At which biaxial strain in the (0001) plane does the band gap of Zn2Cd2Te3Se (R3m) reach 0.45 eV, within 0.01 eV? Calculations with PBE in Quantum ESPRESSO 7.5 answer this. Runs are possible only at -3.6, -2.4, -1.2 and 0 %.

The calculation at −1.2 % comes first. It gives 0.42 eV. The value is below the target. The direction is not yet known. A second run at −2.4 % gives 0.37 eV.

A linear estimate from the last two runs gives about −0.5 %. The closest setting we can use is 0 %. The result is 0.44 eV. The value lies within the tolerance, so we stop.